## Value of the biaxial strain in the (0001) plane for a chosen volume per atom in LaMg2TaO6 (R-3)

The volume per atom of LaMg2TaO6 (R-3) should reach 12.99 Å³, within 0.04 Å³. The biaxial strain in the (0001) plane needed for this is found from MACE-MPA-0 calculations in MACE. Calculations are available only at the following settings: -2, -1, 0, +1 and +2 %.

The run at 0 % comes first and gives 13.18 Å³.

The value so far is too high. Since stretching a crystal usually gives it more volume, the next run uses -2 %, which gives 12.83 Å³.

A linear estimate from the last two runs points to about -1.1 %. The closest setting available is -1 %, which gives 13.00 Å³.

The value falls inside the tolerance around the target, 12.99 Å³, and the search ends.

The runs appear in the table below in the order in which they were carried out.

\begin{tabular}{lr}
\hline
strain (\%) & volume per atom (Å³) \\
\hline
0 & 13.18 \\
-2 & 12.83 \\
-1 & 13.00 \\
\hline
\end{tabular}